For LiInO2 (I4_1/amd), the pressure is sought at which the band gap comes to 2.121 eV, with a tolerance of 0.020 eV. Each run is a PBEsol+D3(BJ) calculation in SIESTA. Calculations are available only at 0, 5, 10 and 20 GPa.

Beginning at 0 GPa, the calculation returns 1.980 eV.

A value that is too low at the extreme setting of the range leaves only one direction open. The search continued with 5 GPa and obtained 2.133 eV. This satisfies the tolerance around the target 2.121 eV, and the search concludes after two runs.